Finding the biaxial strain in the (100) plane that gives Si3Ge5Sn2 (Cm) a chosen volume per atom

At which biaxial strain in the (100) plane does the volume per atom of Si3Ge5Sn2 (Cm) reach 24.598 Å³, within 0.060 Å³? Calculations with PET-OMAD-S in UPET answer this. Calculations are available only at the following settings: -1.2, 0, +1.2 and +2.4 %.

The first run, at 0 %, gives 23.865 Å³. The value so far is too low. Since stretching a crystal usually gives it more volume, the next setting should lie on the side this indicates, so we try +2.4 %. It gives 24.633 Å³. This lies close enough to the target, and we stop here. For exactly 24.598 Å³, interpolation between the runs gives about +2.29 %.